The question was which of 9 crystals that contain oxygen had a density of 6.73 g/cm³, within 0.10 g/cm³. We calculated the density one candidate at a time, with LDA in VASP.

We already had the mean atomic mass of all candidates. Here it is.

```json
[
  {"candidate": "Na2TaVO6", "structure": "R3", "mean atomic mass (u)": 37.4},
  {"candidate": "Ba2ScTaO6", "structure": "Fm-3m", "mean atomic mass (u)": 59.7},
  {"candidate": "ZrTiGe2O6", "structure": "P4mm", "mean atomic mass (u)": 38.0},
  {"candidate": "YFeAsO", "structure": "P4/nmm", "mean atomic mass (u)": 58.9},
  {"candidate": "Sc3CuO", "structure": "Pm-3m", "mean atomic mass (u)": 42.9},
  {"candidate": "Ga2Ge2O5", "structure": "P-3m1", "mean atomic mass (u)": 40.5},
  {"candidate": "Li4SiGe3O10", "structure": "P1", "mean atomic mass (u)": 24.1},
  {"candidate": "FePdSeO", "structure": "Pm", "mean atomic mass (u)": 64.3},
  {"candidate": "SiSnCO6", "structure": "P2", "mean atomic mass (u)": 28.3}
]
```

Earlier results for crystals that contain oxygen showed a pattern. Those with a higher mean atomic mass mostly had a higher density. This guided the choice. The first candidate was FePdSeO. Its density came out as 8.33 g/cm³. Above the target. A crystal with a lower mean atomic mass was needed. We took Sc3CuO (42.9 u), which gave 4.67 g/cm³. Fitting a straight line to the last two results gave a mean atomic mass of about 54.9 u. The next run was on YFeAsO, with 58.9 u. The value was 6.74 g/cm³. This was the crystal we were looking for. The search stopped.